Worked example: tuning the heat capacity at 300 K of Li2S (antifluorite) through the pressure

Using VASP and PBEsol, we search for the pressure at which Li2S (antifluorite) reaches a heat capacity at 300 K of 18.2 J/(K·mol of atoms) within 0.2 J/(K·mol of atoms). Calculations are available only at the following settings: 0, 5, 10, 15 and 20 GPa.

We begin at 20 GPa and obtain 17.7 J/(K·mol of atoms). Our first choice was an extreme setting, and it produced a value that is too low. Only one side of the range is left to search. Running 10 GPa gives 19.1 J/(K·mol of atoms). The linear estimate from the last two runs is about 16.4 GPa. Taking the nearest setting, 15 GPa, we find 18.3 J/(K·mol of atoms). That value lies close enough to the target of 18.2 J/(K·mol of atoms), and the search stops after three runs.

Below, the runs just described are set out in the order they were performed.

```
pressure (GPa)  isobaric heat capacity at 300 K (J/(K·mol of atoms))
20                                                              17.7
10                                                              19.1
15                                                              18.3
```